Target: an effective hole mass of 0.217 mₑ within 0.020 mₑ, among 8 crystals that contain aluminium. Each candidate is calculated in turn with PW91 in SIESTA.

The table lists the band gap of each candidate, as obtained in earlier calculations.

| candidate | structure | band gap (eV) |
|---|---|---|
| Al3GaO6 | Cm | 3.5 |
| AlGaAg2Te4 | I-4 | 0.6 |
| GaAlP2 | R3m | 1.6 |
| Al2GaSb2As | Pm | 0.3 |
| Al4Ga3As2P5 | R3m | 1.0 |
| AlGa2N3 | P3m1 | 2.2 |
| GaAl3N4 | P3m1 | 3.2 |
| Al2GaInAsP3 | Cm | 1.1 |

In earlier results for crystals that contain aluminium, the effective hole mass is mostly larger where the band gap is larger. Candidates are chosen accordingly.

The first candidate is GaAl3N4, with an effective hole mass of 0.697 mₑ.

This is too high, so a crystal with a smaller band gap comes next: GaAlP2, with 1.6 eV. It gives 0.249 mₑ.

Too high, hence a smaller band gap. Al2GaInAsP3, at 1.1 eV, gives 0.206 mₑ.

With the result inside the tolerance of the target, this crystal is the one sought. The search took three runs.